**Selecting from crystals that contain germanium by mean nearest-neighbour distance**

We have 9 crystals that contain germanium and want one with a mean nearest-neighbour distance of 1.9715 Å, within 0.0100 Å. The mean nearest-neighbour distance is calculated for one candidate at a time, with rigid-ion Morse using LAMMPS 22 Jul 2025. The following table lists the candidates together with their mean atomic mass, which is already known.

```
candidate,structure,mean atomic mass (u)
Zr2GeSnO8,Immm,42
ZrGeO4,Pmmn,38
TiGe3O8,C2/m,33
Mg2Si2GeO8,C2/m,23
BaSr2MgGe2O8,P-3m1,44
Li4Mg2SiGeO8,Pm,19
SiGeO4,Pmma,27
ZnSi2GeO7,C2,28
BaSrZrGeO6,F-43m,48
```

Since earlier results for crystals that contain germanium show that a higher mean atomic mass mostly goes with a larger mean nearest-neighbour distance, we can use the mean atomic mass to guide the choice.

We begin with ZrGeO4. Its mean nearest-neighbour distance comes out as 1.9509 Å.

As the value falls short of the target, a crystal with a higher mean atomic mass is chosen next. This is Zr2GeSnO8, at 42 u, and the result is 1.9692 Å.

This crystal therefore meets the target, and the search stops after two runs.